Out of 8 crystals of space group P4/mmm that contain silver, which one has a volume per atom of 19.483 Å³, to within 0.100 Å³? I calculated the candidates one by one with PET-OMat-S in UPET 0.3.1. The mean atomic mass is already known for every candidate, as listed below.

```json
[
  {"candidate": "NiAg3", "mean atomic mass (u)": 96},
  {"candidate": "Zn5Ni4Ag", "mean atomic mass (u)": 67},
  {"candidate": "CoAg", "mean atomic mass (u)": 83},
  {"candidate": "Al4Ni2AgRh", "mean atomic mass (u)": 55},
  {"candidate": "CdAg", "mean atomic mass (u)": 110},
  {"candidate": "Al3Cu2Ag", "mean atomic mass (u)": 53},
  {"candidate": "Cu2AgN", "mean atomic mass (u)": 62},
  {"candidate": "AgPd2Sn", "mean atomic mass (u)": 110}
]
```

Earlier results show that, for crystals of space group P4/mmm that contain silver, those with a higher mean atomic mass mostly have a larger volume per atom. The choice of candidates follows this. Starting with Al3Cu2Ag, the calculated volume per atom is 14.498 Å³. The value is below the target. A crystal with a higher mean atomic mass is needed, so I took CdAg (mean atomic mass of 110 u), and it gives 19.464 Å³. That is within tolerance, so this crystal is the answer to the search.